Target: a density of 9.50 g/cm³ ± 0.05 g/cm³ for HfTiPb2O6 (P4mm). Runs with PW91 in SIESTA 5.4.2 vary the pressure until the target is met. Runs are possible only at 0, 5, 10, 15 and 20 GPa.

At 0 GPa, the first result is 8.92 g/cm³.

The current result is too low. It is known that pressure raises the density. This points to 10 GPa, which gives 9.53 g/cm³. This lies within the tolerance, so the search ends after two runs.